The aim is to find, among 10 crystals of three elements, one with a shear modulus of 24.18 GPa to within 1.00 GPa. Candidates are calculated one after another using PET-OMAD-S in UPET.

Earlier calculations give the mean nearest-neighbour distance of each candidate, as listed below.

```json
[
  {"candidate": "CdHg2Te3", "structure": "I-4m2", "mean nearest-neighbour distance (Å)": 2.82},
  {"candidate": "SrZn2Cu3", "structure": "P6/mmm", "mean nearest-neighbour distance (Å)": 2.61},
  {"candidate": "In2PBr", "structure": "Pmn2_1", "mean nearest-neighbour distance (Å)": 2.64},
  {"candidate": "InTlS2", "structure": "R-3m", "mean nearest-neighbour distance (Å)": 2.77},
  {"candidate": "HfVB2", "structure": "Pmn2_1", "mean nearest-neighbour distance (Å)": 2.08},
  {"candidate": "Li2AgBi", "structure": "Pm-3m", "mean nearest-neighbour distance (Å)": 2.80},
  {"candidate": "CuGeP2", "structure": "I-42d", "mean nearest-neighbour distance (Å)": 2.26},
  {"candidate": "ScSbS2", "structure": "C2/c", "mean nearest-neighbour distance (Å)": 2.55},
  {"candidate": "Rb3AgCl4", "structure": "Pm-3m", "mean nearest-neighbour distance (Å)": 3.14},
  {"candidate": "YScS2", "structure": "P4/mmm", "mean nearest-neighbour distance (Å)": 2.66}
]
```

For crystals of three elements, earlier results indicate that the shear modulus is mostly lower where the mean nearest-neighbour distance is larger. This trend guides the choice. For the first candidate, Li2AgBi, the shear modulus comes out as 10.95 GPa. The value is below the target. Moving to a smaller mean nearest-neighbour distance, the search turns to InTlS2 (2.77 Å), which gives 24.38 GPa. In total two runs were needed to find the crystal that was looked for.